The aim is to find which of 10 crystals that contain scandium has an effective hole mass of 2.78 mₑ, within 0.09 mₑ. The effective hole mass is calculated for one candidate at a time with PBEsol in VASP. The table lists the band gap of each candidate, taken from earlier calculations.

| candidate | band gap (eV) |
|---|---|
| La2YScO6 (P3m1) | 3.53 |
| ScAl2In2N5 (I-4m2) | 1.12 |
| YScAlN3 (Cm) | 0.39 |
| Sc2AlInN4 (C2) | 1.54 |
| ScAlGa3InN6 (R3) | 1.82 |
| ScInCu2O4 (P312) | 1.25 |
| Y2ScGaN4 (P2/m) | 0.42 |
| ScInBN3 (Cm) | 1.66 |
| ScAlIn2N4 (C2/m) | 1.52 |
| Sc6Al3Ga2InN12 (P-1) | 1.18 |

Earlier results for crystals that contain scandium show that those with a larger band gap mostly have a larger effective hole mass. This guides the choice of the next candidate. The search starts with ScInCu2O4, which gives 2.61 mₑ. The value falls short of the target, so the search moves to a larger band gap. ScAlIn2N4, at 1.52 eV, gives 0.47 mₑ. Contrary to the expected trend, ScAlIn2N4 moved the value away from the target. The band gap is therefore not the only factor, and the search goes on. Since the value is below the target, a crystal with a larger band gap is chosen next. This is La2YScO6 (3.53 eV), which gives 2.84 mₑ. This crystal meets the target, which ends the search.